This page records a search for the pressure that brings the lattice parameter a of NaLiSi2 (Imm2) to 4.37 Å (tolerance 0.02 Å), using PBE in VASP. I have 0, 1.5, 3 and 6 GPa to choose from when setting up runs, and nothing in between.

I started at 6 GPa, which gives 4.22 Å. The result so far is too low. Since pressure usually shortens the lattice parameters, I moved to 1.5 GPa, which gives 4.47 Å. By a straight line through the two latest results the target lies at about 3.3 GPa. At 3 GPa, the closest available, I get 4.38 Å. That is within the tolerance, so the search ends here.